Which of these 13 crystals that contain hafnium has an elastic constant C12 of 95.44 GPa, give or take 5.00 GPa? One candidate at a time, SevenNet-l3i5+D3(BJ) calculations in SevenNet 0.13.0 answer that. The table below lists the volume per atom of each candidate, as known from earlier calculations.

```
candidate      structure  volume per atom (Å³)
HfSiC2            P6_3mc                 13.27
Sr2HfTiO6           P4mm                 13.11
Mg2HfTiO6             R3                 10.85
Ba2Hf7S16            R-3                 22.18
HfO2            P4_2/nmc                 11.03
HfRhP       half-Heusler                 17.05
Zr3Hf2O10           R-3m                 11.01
HfSiC2              P3m1                 13.29
Ba2Hf7Se16           R-3                 25.49
HfSi5C6             P3m1                 11.14
RbHf2AlO6         P4/mmm                 14.43
ZrHfSiGeO8         I-4m2                 11.42
Zr3HfS8             R-3m                 22.31
```

The choice is guided by a trend seen in earlier results for crystals that contain hafnium: a larger volume per atom mostly goes with a lower elastic constant C12.

1. First up is Mg2HfTiO6, which gives 139.07 GPa.
2. Too high. Moving to a larger volume per atom, the next candidate is RbHf2AlO6 at 14.43 Å³, giving 82.25 GPa.
3. A straight line through the last two results puts the target at a volume per atom of about 13.60 Å³. Of those left, HfSiC2 (P3m1) comes nearest (13.29 Å³), and it gives 110.11 GPa.

After three runs, I have to report no hit. The guiding rule, together with what the runs gave, puts the volume per atom of the wanted crystal between 13.29 Å³ and 14.43 Å³, with 95.44 GPa as the aim. No candidate left untried falls there. Nearest was RbHf2AlO6, with 82.25 GPa.